The question is which biaxial strain in its plane brings the band gap of Hf3TeS5 (single layer) to 1.52 eV, within 0.03 eV. Runs with PBE in GPAW 26.7.0 are used to find it. The calculations are available only at the following settings: 0, +1.5, +3 and +6 %.

The initial setting is 0 %. It gives 0.93 eV. The first run was made at an extreme setting. Its result was too low. This left only the settings on one side as candidates. The next choice was +3 %, which gave 1.25 eV. Drawing a straight line through the last two points places the target near +5.5 %. At +6 %, the nearest setting, the result is 1.51 eV. This value is within the tolerance. The search ends after three runs.

The runs described above are summarised below in chronological order.

```
strain (%)	band gap (eV)
0	0.93
3	1.25
6	1.51
```